A search for band gap among sheets that contain iodine

Here we search 10 sheets that contain iodine for a band gap of 1.8 eV, to within 0.1 eV. Each candidate is calculated in turn with PBE, using Quantum ESPRESSO.

For every candidate, earlier calculations provide the mean nearest-neighbour distance, listed below.

<table>
<tr><th>candidate</th><th>mean nearest-neighbour distance (Å)</th></tr>
<tr><td>WIN</td><td>2.3294</td></tr>
<tr><td>HgI2</td><td>2.8596</td></tr>
<tr><td>InI</td><td>3.2452</td></tr>
<tr><td>YCI</td><td>2.2592</td></tr>
<tr><td>CrI2</td><td>2.7435</td></tr>
<tr><td>Cr2I5Cl</td><td>2.6055</td></tr>
<tr><td>CuI</td><td>2.6711</td></tr>
<tr><td>BiSbI6</td><td>3.0684</td></tr>
<tr><td>Mg3CdI8</td><td>2.9609</td></tr>
<tr><td>ZnAlGaP2I2</td><td>2.4100</td></tr>
</table>

For sheets that contain iodine, earlier data suggest the mean nearest-neighbour distance and the band gap mostly rise together: a larger mean nearest-neighbour distance usually means a larger band gap. This steers the search.

First up is Cr2I5Cl, which gives 1.2 eV. Below target. Next is HgI2, chosen for its larger mean nearest-neighbour distance (2.8596 Å), and it gives 1.8 eV. This crystal fits the target, and the search ends here.